The task is to pick from 10 crystals that contain caesium the one whose band gap is 3.72 eV, to within 0.05 eV. Each candidate in turn is calculated with HSE06@PBE, using GPAW. The geometries come from an earlier relaxation with PBE. The table gives the known mean atomic mass of each candidate.

```
candidate	structure	mean atomic mass (u)
Cs6IClO2	P-6m2	99
CsCa2Nb3O10	P4/mmm	41
Cs2RbF3	I4/mmm	68
Cs2BaPbCl6	P4/mmm	82
Cs2BaPbBr6	P4/mmm	109
Cs2Pb2Cl5F	Amm2	88
Cs2AgBi	Cmcm	146
CsAgF2	P4/mmm	70
CsLiBr2	P4/mmm	75
Cs2BaPbI6	P4/mmm	137
```

For crystals that contain caesium, earlier results show that a higher mean atomic mass mostly goes with a smaller band gap. This guides the choice.

Cs2BaPbBr6 is tried first. Its band gap is 3.09 eV. This lies below the target. We move to a lower mean atomic mass and pick Cs6IClO2 (99 u). It gives 3.05 eV. With Cs6IClO2, the value moved away from the target. So the mean atomic mass does not settle the result by itself. We keep searching. Since the value is too low, the next candidate has a lower mean atomic mass. That is Cs2BaPbCl6, with 82 u. Its result is 3.58 eV. A straight line through the last two results puts the target at a mean atomic mass of about 78 u. The closest remaining candidate is CsLiBr2, at 75 u. It gives 3.72 eV. The target was 3.72 eV, and this crystal meets it. We stop after four runs.